## Finding the biaxial strain in the (001) plane that gives TaMo2 (Fmmm) a chosen volume per atom

The aim is to find the biaxial strain in the (001) plane at which TaMo2 (Fmmm) has a volume per atom of 16.35 Å³, within 0.03 Å³. The runs use EAM in LAMMPS. Runs can be made at -0.75, 0, +0.75 and +1.5 % only.

At 0 %, the first result is 16.27 Å³. The last result was too low. In general, stretching a crystal usually gives it more volume. This led to +0.75 % as the next setting, with a result of 16.40 Å³. No available setting met the tolerance. The target of 16.35 Å³ lies between the results for 0 % and +0.75 %, but neither is close enough. The closer result came from +0.75 %, with 16.40 Å³. A straight line between the two results reaches 16.35 Å³ at about +0.46 %.